Which of the 11 crystals that contain arsenic reaches a band gap of 1.2 eV, within 0.1 eV? We answer this by calculating candidates one at a time with revPBE in FLEUR MaX-R8.1. We did not relax the structures with the same method. They had been relaxed with PBEsol before these calculations. The mean atomic mass is already known for each candidate and is listed in the table below.

```
candidate          mean atomic mass (u)
Ga2InAsP2 (P3m1)                   65.2
InAs (wurtzite)                    94.9
FeAs2 (Pnnm)                       68.6
In6AsP5 (Cm)                       76.6
V4MoAs4C (P3m1)                    61.1
In2SbAs (P-4m2)                   106.6
AlAs (wurtzite)                    51.0
Al2Ga2AsP3 (Amm2)                  45.2
Al2GaAs3 (P3m1)                    58.1
AlIn2As2N (P3m1)                   70.1
Cr4MoAs4C (P3m1)                   61.6
```

For crystals that contain arsenic, previous results suggest that the mean atomic mass and the band gap tend to move in opposite directions: a higher mean atomic mass mostly means a smaller band gap. The search makes use of this. For the first candidate, AlAs, the result is 1.8 eV. The target lies lower, so we went to a crystal with a higher mean atomic mass: FeAs2, at 68.6 u, which gives 0.3 eV. Drawing a straight line through the last two results, we expect the target at a mean atomic mass of roughly 58.0 u. Al2GaAs3, with 58.1 u, is the nearest remaining candidate and gives 1.2 eV. This crystal meets the target within the tolerance, so no further candidates were needed after three runs.